The question was which of 12 bromine-doped crystals that contain sulfur had a substitution energy of 1.091 eV, within 0.050 eV. We calculated the substitution energy one candidate at a time, with r2SCAN in the unnamed code.

Each candidate had a distance to the site's neighbours from previous calculations. These values are listed below.

```
candidate     crystal structure                      defect  mean distance to neighbours (Å)
GeSnSeS3                   C2/m  Br-doped, cell of 24 atoms                            2.883
In2S3                      R-3c  Br-doped, cell of 30 atoms                            2.963
ZnCd5Se2S4                   Cm  Br-doped, cell of 24 atoms                            2.850
Cu2AgPS4                 Pmn2_1  Br-doped, cell of 32 atoms                            2.647
Cd5Te2SeS2                  R3m  Br-doped, cell of 30 atoms                            2.925
Mg2SeS                      R3m  Br-doped, cell of 32 atoms                            2.747
CdAg2SnSe2S2               Fmm2  Br-doped, cell of 32 atoms                            2.905
Zn2Cd2SeS3                 P3m1  Br-doped, cell of 32 atoms                            2.778
Ag2HgSnSe2S2                 C2  Br-doped, cell of 32 atoms                            2.915
CuAsS                      Pnma  Br-doped, cell of 24 atoms                            2.634
CdCu2GeS4                Pmn2_1  Br-doped, cell of 32 atoms                            2.661
Ga2Ag2TeS3                   C2  Br-doped, cell of 32 atoms                            2.791
```

Among bromine-doped crystals that contain sulfur, a larger distance to the site's neighbours had mostly gone with a lower substitution energy in earlier results. We used this to choose.

We started with Br-doped Ag2HgSnSe2S2. It gave 0.207 eV. Too low. The next candidate needed a smaller distance to the site's neighbours. Br-doped Zn2Cd2SeS3 had 2.778 Å and gave 1.404 eV. Fitting a straight line to the last two results gave a distance to the site's neighbours of about 2.814 Å. The next run was on Br-doped Ga2Ag2TeS3, with 2.791 Å. The value was 1.397 eV. The result was above the target. We chose Br-doped ZnCd5Se2S4, whose distance to the site's neighbours was larger at 2.850 Å. It gave 1.134 eV. This was the crystal we were looking for. The search stopped.